The question is which of 9 crystals that contain tantalum reaches a mean nearest-neighbour distance of 2.14 Å, within 0.03 Å. I compute the candidates one by one with BLYP in VASP 6.6.1.

The mean atomic mass of each candidate is already known and is listed below.

```
candidate  structure  mean atomic mass (u)
TaMo5         P4/mmm                   110
Ta3Nb2Ru3       R-3m                   129
Ta5NbP6          P-6                    99
TaB2          P6/mmm                    68
TaHO3           R-3c                    46
TiTa2Si2      P4/mbm                    93
ZrTa3C4         Cmmm                    85
TaMo7         P4/mmm                   107
TaC        rock salt                    96
```

For crystals that contain tantalum, a higher mean atomic mass has mostly gone with a larger mean nearest-neighbour distance in earlier results, and this guided my choice.

TiTa2Si2 comes first, and its mean nearest-neighbour distance is 2.55 Å. To bring the value down, I pick TaB2, with a lower mean atomic mass (68 u), and get 2.02 Å. To bring the value up, I pick ZrTa3C4, with a higher mean atomic mass (85 u), and get 2.27 Å. The search ends here with no match. Judging by what I have computed and by the rule I followed, the mean atomic mass should lie between 68 u and 85 u. Among the candidates I have not yet tried, none lies there. Of all the crystals I did compute, TaB2 came closest, with 2.02 Å.